We searched 10 crystals with the fluorite structure for one with a band gap of 2.9 eV (within 0.3 eV). Candidates were calculated one after another with PBE+D3(BJ) in the unnamed plane-wave code.

Earlier calculations had given the volume per atom for every candidate, as shown in the following table.

```
candidate  volume per atom (Å³)
BaF2                       19.9
PbF2                       17.7
CdF2                       13.4
CoSi2                      12.4
ZrO2                       11.0
MgH2                        8.6
NiSi2                      13.0
SrCl2                      28.1
CaF2                       13.6
HfO2                       10.9
```

Earlier results for crystals with the fluorite structure showed that those with a larger volume per atom mostly have a larger band gap. This guided the choice of candidates.

A first calculation for BaF2 gave 6.8 eV. Too high. The next candidate, CoSi2, had a smaller volume per atom of 12.4 Å³ and came out at 0.0 eV. A straight line through the last two results put the target at a volume per atom of about 15.6 Å³. The nearest remaining candidate was CaF2 (13.6 Å³), which gave 7.3 eV. A linear estimate gave about 12.9 Å³ for the volume per atom. The closest candidate left was NiSi2, with 13.0 Å³, and it came out at 0.0 eV. The result fell short of the target, so we went to CdF2, whose volume per atom of 13.4 Å³ is larger. It gave 3.0 eV. This crystal met 2.9 eV, which ended the search after five runs.